We search 13 crystals that contain magnesium for an elastic constant C12 of 24.55 GPa, within 3.00 GPa, calculating one candidate after another with PBEsol as implemented in VASP 6.6.1.

The table below summarizes what earlier calculations give for the volume per atom of each candidate.

```
candidate              volume per atom (Å³)
MgTiSe3 (R-3)                          21.7
KMg4As2P (P4/mmm)                      24.3
Mg2AgPt (P4/mmm)                       16.5
LiMgCdPd (F-43m)                       16.5
MgAgAs (half-Heusler)                  19.8
Mg2Cd3Te5 (I-4m2)                      33.9
MgPbTeSe (R3m)                         26.9
MgGeO3 (R-3c)                          10.8
Mg5TeSe4 (I-4m2)                       27.5
MgPt (WC type)                         15.8
MgCd2TeS2 (P3m1)                       27.1
LiMgSb (P6_3mc)                        23.7
BaMg2Bi2 (P-3m1)                       33.3
```

For crystals that contain magnesium, a larger volume per atom has mostly gone along with a lower elastic constant C12 in earlier results. That trend guides which candidate to try.

First up is MgAgAs, which gives 73.32 GPa. The last result is too high, which points to a crystal with a larger volume per atom. For Mg5TeSe4, with 27.5 Å³, we get 27.49 GPa. This is the crystal we were looking for, so the search stops here.